At which biaxial strain in the (001) plane does the density of states near the Fermi level of FeHSe2 (Pnnm) reach 0.54 states/eV per atom, within 0.01 states/eV per atom? Calculations with PW91 in SIESTA 5.4.2 answer this. The crystal structures were relaxed beforehand with a different method, PBEsol. The available settings are 0, +0.8, +1.6 and +2.4 %, and no others.

The calculation at +0.8 % comes first. It gives 0.42 states/eV per atom.

The value is below the target. The direction is not yet known. A second run at 0 % gives 0.38 states/eV per atom.

This moved away from the target. So we go to the other side, to +1.6 %. The result is 0.47 states/eV per atom.

A straight line through the last two runs reaches the target at about +2.84 %. The nearest available setting is +2.4 %. It gives 0.55 states/eV per atom.

This is within the tolerance. The search ends.